# Reaching a set uniaxial stress in GeO2 (P3_221) by varying the strain along [1-100] under uniaxial stress

The question is which strain along [1-100] under uniaxial stress gives GeO2 (P3_221) a uniaxial stress of −0.56 GPa, to within 0.07 GPa. I answered it with PBEsol calculations in VASP 6.6.1. Runs are only available at -1.5, -0.75, +0.75 and +1.5 %.

The first run, at −0.75 %, gives −0.35 GPa.
So far the result is too high. Because more stretching needs more tensile stress, the setting moves to −1.5 %, which gives −0.70 GPa.
Neither −1.5 % nor −0.75 % gets within the tolerance of the target, although −0.56 GPa lies between their results and no setting exists between them. −1.5 % is closest with −0.70 GPa, and interpolating between the two gives about −1.20 %.